# SiC (zinc blende): biaxial strain in the (001) plane required for a given birefringence

Calculations with PBE in VASP were used to find at which biaxial strain in the (001) plane the birefringence of SiC (zinc blende) came to -0.0054, within 0.0010. At no setting other than -1, -0.5, 0, +0.5 and +1 % was a run possible.

The first run, at −1 %, gave 0.0132. The value from the first run was too high, and that run had already used a setting at the limit of the range. This left settings on one side only. The run with 0 % gave 0.0000. A linear estimate from the last two runs gave about +0.41 %, and the calculation was therefore made at +0.5 %, the nearest setting, yielding -0.0057. This lay within the tolerance, and no further settings were tried.